The search described below seeks the pressure at which Sr2ZrNbO6 (P4/mmm) has a lattice parameter c of 8.187 Å, within 0.006 Å, with every run done with PBE in Quantum ESPRESSO. Runs are available at 0, 2, 4 and 8 GPa and at no other settings, which means the setting in question can only be one of these.

A first calculation at 0 GPa yields 8.249 Å. It is known that pressure usually shortens the lattice parameters. With the current value too high, this pointed the search toward 2 GPa, and the run there gave 8.216 Å. From a straight line through the last two runs, the target should be reached at about 3.8 GPa. The next run is therefore made at 4 GPa, the nearest setting available, and gives 8.185 Å. That is close enough to 8.187 Å to fall within the tolerance, and no further runs were needed.